Calculations with GFN1-xTB, carried out in tblite, are used to find the pressure that brings the band gap of BN (P6_3/mmc) to 3.0 eV, within 0.1 eV. The data cover the settings 0, 1.5, 3 and 6 GPa and no others.

Starting at 0 GPa yields 3.3 eV.
Too high a value at the very first setting, which lies at one end of the range, leaves settings on one side only. Of these, 3 GPa is tried next and gives 2.7 eV.
Drawing a straight line through the two latest results puts the target near 1.5 GPa. At 1.5 GPa, the nearest setting, the result is 3.0 eV.
With that, the result lies within the tolerance, and the search stops after three runs.